# Choosing the number of layers for a target band gap in Ga2SeS (P3m1)

We want to know at what number of layers the band gap of Ga2SeS (P3m1) comes to 1.117 eV, give or take 0.050 eV. To find out, we run LDA in VASP. Structure relaxation was done beforehand, using r2SCAN+D3(BJ). The available settings are 1, 2, 3 and 4 layers. Nothing in between can be computed.

The first run, at 3 layers, gives 1.346 eV.

Since the value is too high and one run gives no direction, we try 1 layer next, which gives 2.118 eV.

The result moved the wrong way, so we turn around and run at 4 layers. This gives 1.125 eV.

This is within the tolerance of the target, so the search stops here.